**Searching films with (11-20) faces for a given electron affinity**

We want to find, among 12 films with (11-20) faces, a crystal with an electron affinity of 1.524 eV, allowing 0.060 eV either way. The electron affinity is calculated one candidate after another with PBE in VASP 6.6.1. We start from what earlier calculations have already established, namely the band gap of each candidate, given in the table that follows.

```
candidate	crystal structure	film	band gap (eV)
Zn5SeS4(11-20)	R3m	7.8 Å	2.274
ZnS(11-20)	P6_3mc	7.7 Å	2.586
Al4AsP3(11-20)	R3m	3.9 Å	2.190
GeSnTeSe(11-20)	R3m	6.4 Å	0.549
B2SbAs(11-20)	R3m	3.6 Å	1.061
HgCdTe2(11-20)	R3m	7.1 Å	0.991
AlInP2(11-20)	R3m	8.1 Å	1.518
BaCaGa4P4(11-20)	P-3m1	3.9 Å	0.708
Ca2ClF3(11-20)	R3m	7.8 Å	5.123
GaInSb2(11-20)	R3m	6.8 Å	0.179
AlIn4P5(11-20)	R3m	8.3 Å	1.413
Al2In3As4P(11-20)	R3m	8.4 Å	1.181
```

Earlier results for films with (11-20) faces show that band gap and electron affinity mostly move in opposite directions, so that a larger band gap tends to go with a smaller value of electron affinity. We use this to guide the choice among the candidates. For Zn5SeS4(11-20), our first candidate, the result is 3.720 eV. Since the result is too high, we choose Ca2ClF3(11-20), whose band gap of 5.123 eV is larger. The calculation gives 1.517 eV. This crystal is therefore the one we were looking for.